On the choice of biaxial strain in the (0001) plane for a given strain normal to the plane of ZrHfS4 (P-3m1)

This search seeks the biaxial strain in the (0001) plane for which ZrHfS4 (P-3m1) has a strain normal to the plane of 0.580 %, with a tolerance of 0.060 %. Each run is an LDA calculation performed in VASP. Within this study, a crystal can be evaluated at -1.6, -0.8, +0.8 and +1.6 % only.

The initial setting is +1.6 %. This gives -0.611 %.
So far the value is too low. It is known that a crystal that is stretched in a plane usually gets thinner across it. The search therefore moves to +0.8 %, and the result is -0.300 %.
A straight line through the last two results reaches the target at about -1.46 %. The nearest available setting, -1.6 %, gives 0.541 %.
With this result inside the tolerance, the search is complete after three runs.